## Search among crystals that contain bismuth for a given elastic constant C13

Which of the 12 crystals that contain bismuth has an elastic constant C13 of 54.8 GPa, within 2.0 GPa, is found by calculating candidates in turn with PBE in the unnamed plane-wave code. For each candidate, the mean nearest-neighbour distance is already available from previous calculations:

| candidate | mean nearest-neighbour distance (Å) |
|---|---|
| Li2NbBiO6 (R-3) | 1.99 |
| LaMgBiSb (P4/nmm) | 3.15 |
| Na3BiO4 (I-42m) | 2.15 |
| LiBiO3 (R-3c) | 1.97 |
| NaBiTe2 (R-3m) | 3.20 |
| GaInBiP (R3m) | 2.54 |
| La2FeBiO6 (R-3) | 2.16 |
| CuAuSnBi (P3m1) | 2.74 |
| HfPdBi (I4mm) | 2.92 |
| LaAgBiSb (P4/nmm) | 3.09 |
| CaAg4Bi2 (R-3m) | 2.99 |
| K6BiAs (P4/mmm) | 3.64 |

Among crystals that contain bismuth, a larger mean nearest-neighbour distance has mostly gone with a lower elastic constant C13 in earlier results. The search uses this as a guide.

We start with Li2NbBiO6. The result is 83.7 GPa. Too high, so a larger mean nearest-neighbour distance is chosen: CuAuSnBi, at 2.74 Å. Result: 54.1 GPa. The tolerance is met, and the search ends with this crystal.